# The minimum direct gap of GeS (Pnma) as a function of number of layers

The aim was to find the number of layers at which GeS (Pnma) has a minimum direct gap of 1.555 eV, to within 0.030 eV, using vdW-DF-cx calculations in SIESTA. We took structures that had already been relaxed with rVV10. Calculations are available only at 1, 2, 3 and 5 layers, so the answer is limited to these settings.

A first calculation at 3 layers yields 1.465 eV. As the result is too low and the direction is not yet known, a second run at 2 layers followed, giving 1.570 eV. That is close enough to the target, 1.555 eV, and the search stops here after two runs.